The biaxial strain in the (0001) plane at which MgO (R-3m) reaches a target minimum direct gap

At which biaxial strain in the (0001) plane does the minimum direct gap of MgO (R-3m) come to 3.845 eV, within 0.020 eV? We determine this with PBEsol in Quantum ESPRESSO. Only the settings 0, +0.5, +1 and +1.5 % are open to calculation.

We start at 0 % and obtain 4.074 eV. A first result above the target at the outermost setting leaves only one direction open. The search therefore turns to +1 % and finds 3.839 eV. The result meets the target within the tolerance, and the search stops after two runs. Between the runs, the value of exactly 3.845 eV corresponds to about +0.974 %.